Which of 10 crystals of space group Pnma that contain oxygen has an electronic permittivity of 4.43, within 0.10? I calculated the electronic permittivity with PBEsol in VASP 6.6.1, one candidate at a time. Before choosing, it helps to look at the band gap of the candidates, which earlier calculations have already supplied. The table below gathers them.

```
candidate  band gap (eV)
Li2HIO              4.34
ThO2                3.39
CaTiO3              2.40
SrZrO3              3.73
NaNbO3              2.02
LiClO3              4.83
NaSbO3              1.45
HfO2                3.25
ScHO2               4.68
SrHfO3              4.18
```

Among crystals of space group Pnma that contain oxygen, earlier results suggest that a larger band gap mostly goes with a lower electronic permittivity. That gave me a way to choose.

The first candidate is Li2HIO, and its electronic permittivity comes out as 2.88. Since the value is too low, I chose HfO2, with a band gap of 3.25 eV, which is smaller. The result is 5.71. A linear estimate points to a band gap of roughly 3.74 eV. Among the remaining crystals, SrZrO3 is closest at 3.73 eV, and its result is 4.67. The linear estimate from the last two results is a band gap of about 3.84 eV. SrHfO3, with 4.18 eV, is nearest among those left and gives 4.43. This is the crystal I was looking for, and the search ends after four runs.